### Matching a set minimum direct gap within a group of crystals that contain nitrogen

Goal: a minimum direct gap of 3.195 eV ± 0.100 eV among 12 crystals that contain nitrogen. Candidates are calculated one by one (PBE+D3(BJ), CP2K 2026.2). Before these calculations, the structures were relaxed using LDA.

Each candidate's mean atomic mass is known beforehand and given below.

```
candidate          mean atomic mass (u)
Al2GaInN4 (P-42m)                 36.82
RbKH4N2 (Pm)                      19.58
GaB2AsN2 (Cm)                     32.38
Al5GaN6 (P31m)                    24.06
ZnSiN2 (R3m)                      30.37
AlN (zinc blende)                 20.49
LiSi2N3 (Cmc2_1)                  17.52
Ge2SiN4 (P2_1/m)                  32.77
Ge3N4 (Fd-3m)                     39.13
Ge2SiN4 (Pm)                      32.77
Al2GaN3 (P6_3mc)                  27.62
SiGeN2O (Cc)                      28.95
```

In earlier results for crystals that contain nitrogen, mean atomic masses and minimum direct gaps mostly move in opposite directions, a higher mean atomic mass going with a smaller minimum direct gap. This guides the choice. For Al2GaN3, tried first, the minimum direct gap comes out at 3.349 eV. Above the target, so a higher mean atomic mass is needed: SiGeN2O, at 28.95 u, gives 4.000 eV. The result for SiGeN2O moved away from the target, against the rule of thumb, so mean atomic mass is not all that counts. The search continues. To come down, the search turns to a higher mean atomic mass: Ge2SiN4 (P2_1/m) (mean atomic mass 32.77 u) yields 3.241 eV. So this crystal is the one sought.